Looking through crystals that contain nickel for a set bulk modulus

Which of 17 crystals that contain nickel has a bulk modulus of 174.8 GPa, within 5.0 GPa? The bulk modulus is calculated with MACE-MPA-0 in MACE 0.3.16, one candidate at a time.

The following table shows the volume per atom of each candidate. These values come from earlier calculations.

| candidate | volume per atom (Å³) |
|---|---|
| VNiPt (Pmmm) | 13.18 |
| Ni8Si7Ge (R3) | 11.42 |
| Ni2PtIrSi4 (Pm) | 13.56 |
| FeNi2Pd (I4/mmm) | 12.42 |
| NiCuRu (Imm2) | 12.34 |
| MnFe2Ni7Ru2 (Pmmm) | 11.81 |
| Fe3CoNi5Pd3 (Pmm2) | 12.49 |
| Ni5Si3 (Cmmm) | 10.99 |
| NbNiWMo (F-43m) | 15.19 |
| CoNi4Si10 (R-3m) | 13.34 |
| In2Ni3Au (P6/mmm) | 17.22 |
| NiAuSn2 (P-31m) | 20.70 |
| CrNi3 (Pmmn) | 11.12 |
| TiNiGe (P-62m) | 13.98 |
| Ni3IrGe4 (P2_1/m) | 14.37 |
| FeCoNi6 (P4/mmm) | 11.07 |
| NiIrSiGe (Pmc2_1) | 14.09 |

For crystals that contain nickel, the volume per atom and the bulk modulus tend to move in opposite directions. Earlier results show that a larger volume per atom mostly means a lower bulk modulus. The search follows that hint.

First up is TiNiGe, with a result of 159.2 GPa. The result falls short. We turn to a crystal with a smaller volume per atom: VNiPt, at 13.18 Å³. Its result is 235.7 GPa. Drawing a straight line through the last two results suggests a volume per atom of about 13.82 Å³. Next is Ni2PtIrSi4, which comes nearest with 13.56 Å³. It returns 176.9 GPa. That makes this crystal the answer. It took three runs to find it.